## Search for a target shear modulus among crystals that contain sulfur

The shear modulus of 9 crystals that contain sulfur is calculated one candidate at a time, with PBE in VASP, until one comes within 0.70 GPa of 33.67 GPa.

The table below lists the volume per atom of each candidate as obtained in earlier calculations.

```
candidate             volume per atom (Å³)
MgHgS2 (P4/mmm)                       20.1
Mg4Te3S (P-4m2)                       31.2
Ca3SiS (Pm-3m)                        28.7
Na2LiGa3Se3S3 (P31m)                  20.1
Cd3Hg2Se2S3 (R3m)                     27.9
MgCd3SeS3 (P3m1)                      26.3
ZnBe3Se3S (R3m)                       18.1
Y3BePS4 (P-43m)                       22.5
Zn4TeSeS2 (P-4m2)                     23.2
```

The choice was guided by a trend found in earlier results for crystals that contain sulfur: where the volume per atom is larger, the shear modulus is mostly lower.

1. The first candidate is Ca3SiS, with a calculated shear modulus of 27.94 GPa.
2. This result is too low, so a crystal with a smaller volume per atom is taken next: MgCd3SeS3, with 26.3 Å³. It gives 16.71 GPa.
3. The calculation for MgCd3SeS3 moved the result away from the target, in contradiction to the rule of thumb. The volume per atom alone does not decide the outcome, and further candidates are calculated. To raise the result, a candidate with a smaller volume per atom is selected: ZnBe3Se3S (18.1 Å³), giving 45.86 GPa.
4. The straight line through the two latest results indicates a volume per atom of about 21.5 Å³. Among those left, Y3BePS4, at 22.5 Å³, is nearest. It yields 33.92 GPa.

This crystal is therefore the one sought.